Finding the share of Pd replaced by Pt at which Li2Pd3SN8 (R-3m) reaches a target lattice parameter a

The aim here is to find the share of Pd replaced by Pt at which the lattice parameter a of Li2Pd3SN8 (R-3m) equals 6.092 Å to within 0.005 Å. The calculations use PET-MAD-S 1.6 as implemented in UPET 0.3.1. Calculations are available only at 0, 33.3, 66.7 and 100 %.

The first run, at 33.3 %, gives 6.028 Å. The value falls short of the target, but one run alone does not reveal the direction to go. A second run at 66.7 % gives 6.065 Å.

A straight line through the previous two results crosses the target at about 91 %. Taking the nearest available setting, 100 %, yields 6.091 Å. The value falls within the tolerance, which ends the search after three runs.